**Search over strain along [010] under uniaxial stress for a target volume per atom in Al4SbAsP2 (Cm)**

For Al4SbAsP2 (Cm), the goal is a volume per atom of 23.134 Å³ within 0.030 Å³, and the strain along [010] under uniaxial stress that gives it is sought through PET-OMAD-S calculations in UPET. Runs are possible at -3, -1.5, 0, +1.5 and +3 % only, so the answer has to be one of these settings.

The first run, at 0 %, gives 22.997 Å³. The value so far is too low. Since stretching a crystal usually gives it more volume, the next setting is +3 %, which gives 23.286 Å³. From a linear estimate through the last two runs, the target lies near +1.4 %, so the next run is at +1.5 %, the closest setting available. It gives 23.143 Å³. That result lies close enough to 23.134 Å³, so no further run is needed.